CoCuGe2 (Pmn2_1): reaching a set strain normal to the plane by adjusting biaxial strain in the (100) plane

I am looking for the biaxial strain in the (100) plane at which the strain normal to the plane of CoCuGe2 (Pmn2_1) comes to -1.9 % (within 0.2 %), using SevenNet-0 in SevenNet 0.13.0. I have set up calculations at -1, -0.5, +0.5 and +1 % only. Settings between these values are not possible.

My first calculation was at -0.5 %. The result is 1.0 %. The value so far was too high. Since a crystal that is stretched in a plane usually gets thinner across it, I moved to +0.5 %, on the side this points to, and obtained -0.9 %. The linear estimate from the last two runs is about +1.03 %. At +1 %, the nearest setting I can use, the result is -1.8 %. That is close enough to the target of -1.9 %, and the search ends here.